## A density of states near the Fermi level target and a screen of crystals with the Heusler structure that contain cobalt

Which of these 13 crystals with the Heusler structure that contain cobalt has a density of states near the Fermi level of 0.37 states/eV per atom, give or take 0.02 states/eV per atom? One candidate at a time, LDA calculations in SIESTA answer that.

Here is the volume per atom for each candidate, taken from earlier calculations:

| candidate | volume per atom (Å³) |
|---|---|
| LiCo2Ge | 10.326 |
| AlGaCo2 | 11.041 |
| MnBe2Co | 8.655 |
| HfBe2Co | 10.993 |
| CoCu2Sn | 12.956 |
| Al2CoIr | 12.129 |
| Al2CoPt | 12.568 |
| LiGa2Co | 11.781 |
| Al2CoRu | 12.005 |
| LiSc2Co | 15.227 |
| Al2CoRh | 11.975 |
| Co2NiSn | 12.186 |
| Al2CoCu | 11.691 |

Among crystals with the Heusler structure that contain cobalt, a larger volume per atom mostly goes with a higher density of states near the Fermi level, at least in earlier results. That is a useful guide here.

The first candidate is Al2CoRu, and its density of states near the Fermi level comes out as 0.61 states/eV per atom. That is too high, so a crystal with a smaller volume per atom comes next: HfBe2Co, whose volume per atom is 10.993 Å³. It gives 0.43 states/eV per atom. From a linear estimate, the target should be near a volume per atom of 10.656 Å³. Among the remaining crystals, LiCo2Ge (10.326 Å³) is closest and gives 0.67 states/eV per atom. That moved away from the target for LiCo2Ge, so the rule based on volume per atom clearly has limits. Since the result is above the target, I picked MnBe2Co, with a smaller volume per atom of 8.655 Å³, and got 0.37 states/eV per atom. This crystal matches 0.37 states/eV per atom within tolerance, which ends the search.